Which of 11 crystals of space group Pm-3m reaches a longitudinal speed of sound of 3.99 km/s, within 0.10 km/s? MACE-MPA-0 calculations in MACE test one candidate at a time.

The table gives the known mean atomic mass for every candidate.

| candidate | mean atomic mass (u) |
|---|---|
| La3AlN | 91.5 |
| MnZn3O4 | 39.4 |
| GaIn3As4 | 89.2 |
| ZrHf3N4 | 85.3 |
| La3InC | 108.7 |
| La3YN | 103.9 |
| ZrHf3C4 | 84.3 |
| Sc3InN | 52.7 |
| Sb | 121.8 |
| Ba3PN | 91.4 |
| La3ScN | 95.1 |

The choice is guided by earlier results for crystals of space group Pm-3m: a higher mean atomic mass has mostly come with a lower longitudinal speed of sound.

The search starts with Sc3InN, which gives 6.50 km/s.

To come down, the next choice is La3ScN, whose mean atomic mass of 95.1 u is higher. It gives 3.95 km/s.

That matches the target of 3.99 km/s, so this is the crystal sought, found after two runs.